Finding a crystal with a given lattice parameter c among crystals with the rutile structure

Which of 13 crystals with the rutile structure has a lattice parameter c of 2.930 Å, within 0.040 Å? I calculate the lattice parameter c with optB88-vdW in CP2K, one candidate at a time. The candidates and their known mean atomic mass are as follows.

```
candidate,mean atomic mass (u)
GeO2,34.88
OsO2,74.08
ZnF2,34.46
SiO2,20.03
RuO2,44.36
HfO2,70.16
MgF2,20.77
OsS2,84.78
WO2,71.95
IrO2,74.74
SnO2,50.24
PdF2,48.14
OsSe2,116.06
```

For crystals with the rutile structure, earlier results link a higher mean atomic mass to a larger lattice parameter c in most cases. I pick candidates with this in mind.

The first candidate is OsSe2, with a lattice parameter c of 3.913 Å. The result is above the target. Next is GeO2, with a lower mean atomic mass of 34.88 u, which gives 2.926 Å. The result lies within the tolerance, so this crystal is the one sought.